**Search for the pressure that gives NiAg2Sn (Heusler) a target Fermi velocity**

The search concerns NiAg2Sn (Heusler): which pressure gives a Fermi velocity of 7.5 ×10⁵ m/s, within 0.1 ×10⁵ m/s? It is carried out with PBEsol in VASP. Calculations are possible at 0, 3, 6 and 12 GPa and at no other setting.

First, 0 GPa is tried, giving 6.5 ×10⁵ m/s. An extreme setting was used first and produced a result below the target. Only one side of the range is left to search. 6 GPa gave 7.1 ×10⁵ m/s. The last two runs, joined by a straight line, point to about 10.0 GPa. At 12 GPa, the nearest available, 7.5 ×10⁵ m/s is obtained. The target is reached within the tolerance, and the search is stopped.